Among 12 single layers, one is sought whose electron affinity equals 2.2 eV to within 0.1 eV. Calculations with HSE06@PBE in GPAW 26.7.0 are made for a single candidate at a time. Prior to these calculations, all structures had been relaxed using PBE. Earlier calculations give the following values of band gap for the candidates.

```
candidate,band gap (eV)
SiGeSn2Se2S6,1.2
Bi4Se3S3,1.9
CaZnH4O4,4.7
CdBr2,4.3
IO3,3.4
ZrHf3S8,2.2
CaCdCl4,5.4
InI,2.7
GeSnSe4,0.8
InGeSbSe4,0.9
YGeSbSe4,1.7
MgCdHg2Br8,3.2
```

For single layers, previous results indicate that the electron affinity is mostly smaller where the band gap is larger, and the search makes use of this.

A first calculation, for MgCdHg2Br8, returns 4.6 eV.

This is too high, so a crystal with a larger band gap comes next: CaZnH4O4, whose band gap is 4.7 eV. It gives 1.3 eV.

A straight line through the two most recent results gives an estimated band gap of 4.3 eV for the target. CdBr2, whose band gap of 4.3 eV is the nearest available, gives 3.8 eV.

No crystal meeting the requirement was identified. The results gathered so far, together with the selection rule, indicate a band gap in the range 4.3 eV to 4.7 eV. There is no untried candidate in that range. Of the crystals examined, CaZnH4O4 came nearest, at 1.3 eV.